**Determination of the biaxial strain in the (001) plane at which CaGaN (P4/nmm) attains a specified strain normal to the plane**

For CaGaN (P4/nmm), the biaxial strain in the (001) plane is to be found at which the strain normal to the plane equals 0.92 % within 0.07 %. Runs are made with PET-OMAD-S in UPET 0.3.1. The available settings are restricted to -1.6, -0.8, +0.8 and +1.6 %.

A first calculation is made at +1.6 %, with the result -0.54 %. The current value being too low, the next setting is taken on the side indicated by the fact that a crystal that is stretched in a plane usually gets thinner across it. At +0.8 %, -0.29 % is found.

The result moved toward the target without reaching it. Continuing to -0.8 % gives 0.40 %. A linear estimate from the last two results places the target near -2.01 %. The closest setting available is -1.6 %, which yields 0.91 %. With this result inside the tolerance, the search is complete after four runs.